Which of 13 crystals of two elements has a density of 3.9 g/cm³, within 0.4 g/cm³? The density is calculated for one candidate at a time with PBE in VASP 6.6.1. Below, each candidate is listed with its mean atomic mass, which is known beforehand.

```
candidate   structure  mean atomic mass (u)
KIr3       Cu3Au type                 153.9
Mo2C3          P4/mmm                  45.6
MoS2               Pm                  53.4
Pt2C3            R-3c                  85.2
Ge2As            R-3m                  73.4
Cd2Se3          Pn-3m                  92.3
Al3Ni2          P-3m1                  39.7
BaTe           Pmc2_1                 132.5
SrMo3      Cu3Au type                  93.9
Ta2H             C222                 121.0
WSe2           P4/mmm                 113.9
BeRh2        I4_1/amd                  71.6
Mg5O            P-62m                  22.9
```

The choice is guided by a trend seen in earlier results for crystals of two elements: those with a higher mean atomic mass mostly show a higher density.

The first candidate is SrMo3, with a density of 7.9 g/cm³.

To bring the value down, a crystal with a lower mean atomic mass is chosen: MoS2, at 53.4 u. It gives 4.2 g/cm³.

Since the value is within the tolerance, this crystal is the answer, and no further crystals need to be checked.